## Screening crystals of space group P4mm that contain oxygen for a target density of states near the Fermi level

This search aims to find which of 14 crystals of space group P4mm that contain oxygen reaches a density of states near the Fermi level of 0.540 states/eV per atom, to within 0.010 states/eV per atom. The calculations use r2SCAN in VASP, one crystal after another. Before these calculations, the crystal structures had been relaxed with a different method, rev-vdW-DF2. The table below lists the mean atomic mass of each candidate, which is already known.

\begin{tabular}{lr}
\hline
candidate & mean atomic mass (u) \\
\hline
Mg2ZnCdO4 & 36.3 \\
CuSn3O4 & 60.5 \\
CoIrBi2O6 & 76.5 \\
TlAuO2 & 108.3 \\
CuSnO2 & 53.6 \\
InAuO2 & 85.9 \\
CoIrAs2O6 & 49.7 \\
RuBiO3 & 71.6 \\
CoIrSb2O6 & 59.1 \\
Cr2GePbO6 & 48.0 \\
Cr2SiPbO6 & 43.5 \\
Cr2SnPbO6 & 52.6 \\
CoRuSb2O6 & 50.0 \\
ZnCuSn2O4 & 53.8 \\
\hline
\end{tabular}

The choice is guided by a trend seen in earlier results for crystals of space group P4mm that contain oxygen: those with a higher mean atomic mass mostly have a higher density of states near the Fermi level as well.

The calculation begins with CoIrAs2O6 and returns 0.272 states/eV per atom. Being too low, the result points towards a higher mean atomic mass, so CoIrBi2O6 is tried next. Its mean atomic mass is 76.5 u, and it yields 0.387 states/eV per atom. That is too low, so the next candidate should have a higher mean atomic mass: InAuO2, with 85.9 u. It gives 0.542 states/eV per atom. That falls inside the tolerance, so this is the crystal the search set out to find.